## Finding a crystal with a given effective hole mass among crystals that contain phosphorus

The task is to find, among 11 crystals that contain phosphorus, a crystal whose effective hole mass is 0.22 mₑ. A deviation of 0.01 mₑ is allowed. The calculations use GLLB-SC in GPAW 26.7.0, one crystal after another. The crystal structures were relaxed beforehand with PBEsol.

We already know the band gap of every candidate from earlier calculations. The values are as follows.

| candidate | band gap (eV) |
|---|---|
| Al4Ga4AsP7 (P3m1) | 2.0 |
| GaAlP2 (P-4m2) | 2.6 |
| Ga2AsP (Cm) | 1.7 |
| Ga3AsP2 (P3m1) | 2.1 |
| Al3GaAsP3 (Cm) | 2.5 |
| Zn2Sn2AsP3 (C2) | 1.3 |
| Ca3PN (Pm-3m) | 2.4 |
| Al4Sb3P (P-43m) | 1.7 |
| Ca2PBr (R-3m) | 3.2 |
| Ga6AsP5 (P-4m2) | 2.3 |
| B4AsP3 (I-42m) | 1.8 |

What do earlier results tell us? For crystals that contain phosphorus, the effective hole mass is mostly larger when the band gap is larger. We pick candidates with this in mind.

1. We start with Ca3PN. The result is 0.36 mₑ.
2. We are too high. A crystal with a smaller band gap should help. Al4Ga4AsP7 has 2.0 eV and gives 0.31 mₑ.
3. The last two results define a straight line. On it, the target falls at a band gap of about 1.3 eV. Zn2Sn2AsP3 comes closest, with 1.3 eV, and gives 0.19 mₑ.
4. We are too low. A crystal with a larger band gap should help. Ga2AsP has 1.7 eV and gives 0.22 mₑ.

So this is the crystal we wanted. The search took four runs.